# Setting the density of HfO2 (P4_2/nmc) through control of share of Hf replaced by Ti

The question addressed here is at which share of Hf replaced by Ti the density of HfO2 (P4_2/nmc) equals 7.563 g/cm³ to within 0.300 g/cm³. Calculations with optB88-vdW in SIESTA are used to answer it. The available runs are restricted to the settings 0, 25, 50, 75 and 100 %.

A first calculation at 25 % gives 8.884 g/cm³. The result lies above the target. To establish the direction, a second calculation is carried out at 50 %, which yields 7.442 g/cm³. This meets the target within the tolerance, and the search is concluded.